We seek the biaxial strain in the (001) plane for which the volume per atom of Mg2ZnO3 (C2/m) equals 9.176 Å³ within 0.020 Å³. The calculations are done with PET-MAD-S 1.6+D3(BJ) using UPET. Calculations could be carried out at -3, -2, -1 and 0 % and at no other settings.

The starting point is 0 %. It gives 9.307 Å³.

The value obtained so far is too high. Since stretching a crystal usually gives it more volume, the search moves to -2 %. This run gives 9.057 Å³.

The last two runs suggest, on a straight line, a setting of about -1.0 %. The closest available choice is -1 %, which gives 9.180 Å³.

The tolerance is met, and the search stops after three runs.